## Finding the share of Si replaced by V that gives ZrRuSi (P-62m) its target density

The question for ZrRuSi (P-62m) is at which share of Si replaced by V its density reaches 7.735 g/cm³, within 0.030 g/cm³. We answer it with r2SCAN calculations in the unnamed code. The choice is restricted to the settings we can actually run, which are 0, 33.3, 66.7 and 100 %.

Starting point: 100 %, which gives 8.046 g/cm³. Run one was already at the end of the range, and the value was too high. That leaves one direction to go, so the next run used 33.3 %. Result: 7.818 g/cm³.

A linear estimate from the last two points puts the target near 9 %, so we run the closest setting, 0 %, and get 7.689 g/cm³. Neither 0 % nor 33.3 % gets within the tolerance, although the target of 7.735 g/cm³ lies between their results. The closer of the two is 0 % (7.689 g/cm³). Drawing a straight line between them, the target would be reached at roughly 12 %.